At what biaxial strain in the (010) plane does the volume per atom of Au2PbP2 (Cmcm) reach 21.886 Å³, to within 0.050 Å³? We answer this with calculations using PET-OMat-S in UPET 0.3.1. Only the settings -1.5, -0.75, 0, +0.75 and +1.5 % can be computed. Intermediate values are not available.

A first calculation at 0 % yields 21.676 Å³. Our value is too low at this stage. Since stretching a crystal usually gives it more volume, the next setting to try is +1.5 %, and it gives 22.161 Å³. The straight line through the last pair of points crosses the target at about +0.65 %, so the next run is at +0.75 %, the nearest setting. It yields 21.917 Å³. We are within the tolerance, so the search is complete.